# Picking a crystal from films that contain magnesium by its surface energy

We search 14 films that contain magnesium for a surface energy of 0.56 J/m², within 0.06 J/m², running MACE-MPA-0 in MACE 0.3.16 for one candidate at a time.

For each candidate, the mean nearest-neighbour distance from earlier calculations is listed here.

```
candidate          crystal structure    film  mean nearest-neighbour distance (Å)
Li3Mg2(100)                     C2/m  14.4 Å                               2.9373
MgPd(110)                  CsCl type   9.0 Å                               2.7163
MgZn2CdO4(010)                  Amm2   8.0 Å                               1.8728
MgZn2Cd3O6(10-10)               P31m  10.1 Å                               2.0176
MgZnCd2Te4(010)                   Cm   6.9 Å                               2.7334
Mg2SeS(11-20)                    R3m   6.2 Å                               2.4510
MgCdSe2(110)                   I-42d  12.7 Å                               2.5877
Mg4InSb(11-20)                  R-3m   4.8 Å                               2.9114
MgCd3O4(010)                    Amm2  13.0 Å                               2.0812
MgCdSeS(11-20)                   R3m   4.2 Å                               2.4517
Li2MgZrO4(100)                 I-4m2   8.4 Å                               2.0549
MgNiF4(100)                     Cmmm   9.9 Å                               1.9808
MgZn2O3(001)                    Immm  18.0 Å                               2.1141
Mg4ZnO5(100)                    C2/m  17.2 Å                               2.0502
```

The choice is guided by earlier results for films that contain magnesium, where a larger mean nearest-neighbour distance mostly went along with a lower surface energy.

For MgCdSe2(110), the first crystal calculated, the surface energy is 0.36 J/m². That's too low, so next is a crystal with a smaller mean nearest-neighbour distance: MgCdSeS(11-20), at 2.4517 Å. It gives 0.30 J/m². The rule of thumb fails for MgCdSeS(11-20), whose result moved away from the target. The mean nearest-neighbour distance alone does not settle it, so we keep going. Because the result is too low, Mg2SeS(11-20) is calculated next. Its mean nearest-neighbour distance of 2.4510 Å is smaller, and it yields 0.51 J/m². The result is close enough to 0.56 J/m², so we have found the crystal we were after.